Finding the pressure that gives FeCoPt (Imm2) its wanted lattice parameter a

This search targets a lattice parameter a of 2.584 Å, within 0.001 Å, for FeCoPt (Imm2). The variable is the pressure, and PET-OMat-S calculations in UPET 0.3.1 supply each value. Only the settings 0, 2, 4 and 6 GPa enter the calculations, so the answer must come from among them.

At 0 GPa, the first calculation yields 2.594 Å.

The current result is too high, and pressure usually shortens the lattice parameters. The next run therefore uses 4 GPa and yields 2.578 Å.

A straight line through the last two runs reaches the target at about 2.5 GPa. The nearest available setting is 2 GPa, and it gives 2.584 Å.

This meets the target of 2.584 Å within the tolerance, so no further runs are needed.